Searching crystals of space group P2/m that contain selenium for a crystal of given mean nearest-neighbour distance

I looked for a crystal among 14 crystals of space group P2/m that contain selenium whose mean nearest-neighbour distance is 2.8754 Å to within 0.0200 Å, computing one at a time with PBE in VASP. Each candidate's mean atomic mass is known in advance:

```
candidate     mean atomic mass (u)
Zn4Te2SeS                       78
Mg3Sn3Se2S4                     60
SnPb5Se6                       136
Pb6Se5S                        139
ZnCdPb6Se8                     128
Cd6Se5S                         92
OsMoTe2Se2                     117
GaInSe2                         86
Pb4TeSeS2                      137
Sn4Te2SeS                      105
Cd4Te2SeS                      102
MgSnPb4Se4S2                   113
GaInTeSe                        98
NbSnTe2Se2                     104
```

The choice uses a trend from earlier results for crystals of space group P2/m that contain selenium: where the mean atomic mass is higher, the mean nearest-neighbour distance is mostly larger too.

Starting with Cd6Se5S: 2.8127 Å. As the value fell short of the target, Cd4Te2SeS, whose mean atomic mass is higher at 102 u, was calculated next and gave 2.8878 Å. That is the one, so no further candidates need to be checked.